The search covers 11 crystals that contain lead, looking for one with an effective electron mass of 0.436 mₑ, within 0.020 mₑ. Each candidate is calculated separately with r2SCAN+rVV10 in VASP. From earlier calculations, the band gap of each candidate is already known:

| candidate | structure | band gap (eV) |
|---|---|---|
| SnPbI4 | R-3m | 2.219 |
| SnPbBr4 | R-3m | 2.349 |
| Pb4TeSe3 | P4mm | 0.386 |
| CdPbO2 | P4/nmm | 1.548 |
| ScPbPI2 | P-6m2 | 1.034 |
| ZnPb3Se2S2 | Cm | 1.084 |
| ZnPbS2 | P3m1 | 0.953 |
| SnPbCl4 | R-3m | 2.456 |
| HgPbS2 | P3m1 | 0.965 |
| PbTe | Cmcm | 0.867 |
| PbPTe3 | R-3 | 1.124 |

A pattern from earlier results for crystals that contain lead helps here: those whose band gap is larger mostly have an effective electron mass that is larger.

The first candidate is PbPTe3, with an effective electron mass of 0.401 mₑ. The value falls short, which calls for a larger band gap. Next comes SnPbI4, with 2.219 eV, and it yields 0.360 mₑ. Against the rule of thumb, SnPbI4 takes us further from the target. The band gap is evidently not the only thing that counts, and the search continues. Since the result is too low, the search turns to SnPbCl4, whose band gap is larger at 2.456 eV. Its result is 0.703 mₑ. A straight-line estimate from the last two runs calls for a band gap of around 2.272 eV. Next comes SnPbBr4, the nearest remaining candidate at 2.349 eV, which gives 0.450 mₑ. This is the crystal the search was looking for, found after four runs.